Candidates: 13 crystals of three elements. Wanted: an effective electron mass of 0.258 mₑ, allowing 0.020 mₑ. Each is calculated in turn with r2SCAN in GPAW.

Previously calculated minimum direct gap per candidate:

| candidate | minimum direct gap (eV) |
|---|---|
| K2SeBr6 (Fm-3m) | 2.23 |
| GaAuS2 (I-42d) | 0.33 |
| LiAsO3 (R-3) | 4.66 |
| Ag3SBr (R3) | 1.28 |
| CaZnO2 (Cmmm) | 2.32 |
| Al3SbAs2 (I-4m2) | 1.64 |
| CsCu3S2 (P-3m1) | 1.98 |
| Hf3TiO8 (I-42m) | 4.00 |
| Li4Br3Cl (Pm-3m) | 6.13 |
| SiSnSe4 (I-4) | 2.09 |
| Ba3SeO2 (P-3m1) | 2.11 |
| SiGeO4 (C2) | 5.12 |
| Zn2SnO4 (Pbam) | 2.02 |

Guide for the search: among crystals of three elements, the minimum direct gap and the effective electron mass have mostly risen together in earlier results, a larger minimum direct gap going with a larger effective electron mass.

The first crystal calculated is Hf3TiO8, giving 2.954 mₑ. Since the last result is too high, tried GaAuS2 (a smaller minimum direct gap, 0.33 eV) and got 0.075 mₑ. Result below target. Next candidate Ag3SBr, whose minimum direct gap of 1.28 eV is larger. It gives 0.220 mₑ. A straight line through the last two results puts the target at a minimum direct gap of about 1.53 eV. Nearest of those left is Al3SbAs2, at 1.64 eV, and it gives 0.336 mₑ. Search closed without a match. Going by the results so far and the rule used to guide the search, the crystal sought should have a minimum direct gap between 1.28 eV and 1.64 eV, but none of the untried candidates falls in that range. Closest result: Ag3SBr, at 0.220 mₑ.